We want the density of Al2O3 (R3m) to come to 3.79 g/cm³, give or take 0.01 g/cm³, and we look for the biaxial strain in the (0001) plane that does this. Each run is an r2SCAN calculation in VASP. Keep in mind that runs are possible only at -0.75, 0, +0.75 and +1.5 %.

At +1.5 %, the starting point, the result is 3.67 g/cm³. At this point the value is too low. Recall that stretching a crystal usually lowers its density. Following this, we move to +0.75 %, which gives 3.71 g/cm³.

A linear estimate from the last two runs puts the target near −0.75 %. We run at −0.75 %, the closest available setting, and get 3.80 g/cm³. That is within the tolerance, and the search ends here.

Here are the runs from this section once more, in the order in which they were done.

| strain (%) | density (g/cm³) |
|---|---|
| 1.5 | 3.67 |
| 0.75 | 3.71 |
| −0.75 | 3.80 |